# Setting the volume per atom of BaSrTi2O6 (R3m) by varying the biaxial strain in the (0001) plane

The aim here is to find the biaxial strain in the (0001) plane at which the volume per atom of BaSrTi2O6 (R3m) comes to 12.685 Å³, within 0.030 Å³. Each step is a PBE calculation run in Quantum ESPRESSO 7.5. Calculations are available only at -3, -2, -1 and 0 %, so the answer has to be one of these settings.

We begin at 0 % and obtain 12.893 Å³.

The value so far is too high. Since stretching a crystal usually gives it more volume, the next setting to try is −2 %, which gives 12.484 Å³.

A linear estimate based on the last two results gives about −1.0 %. The closest setting available is −1 %, and there the result is 12.686 Å³.

This is within the tolerance, so the search ends here.